**Finding the right strain along [001] under uniaxial stress for a chosen transverse strain in NaNdMgHg (F-43m)**

At what strain along [001] under uniaxial stress does the transverse strain of NaNdMgHg (F-43m) reach 0.547 %, to within 0.090 %? Calculations with r2SCAN in VASP 6.6.1 answer the question. Only certain settings are open to the calculations here, namely -2, -1, +1 and +2 %.

The first run, at +2 %, gives −0.855 %.
At this point the value is too low. It is well established that a crystal that is stretched in one direction usually shrinks across it, so +1 % is the sensible next step. It gives −0.433 %.
If the last two results are joined by a straight line, the target lies at about −1.3 %. The nearest setting available, −1 %, gives 0.361 %.
That moved in the right direction but fell short, so we go further, to −2 %, and get 0.822 %.
The target of 0.547 % falls in the gap between two neighbouring settings, −2 % and −1 %, and neither result is within the tolerance. The search therefore stops with −1 % as the closest, at 0.361 %. Drawing a straight line between the two results suggests the target would be met at about −1.4 %.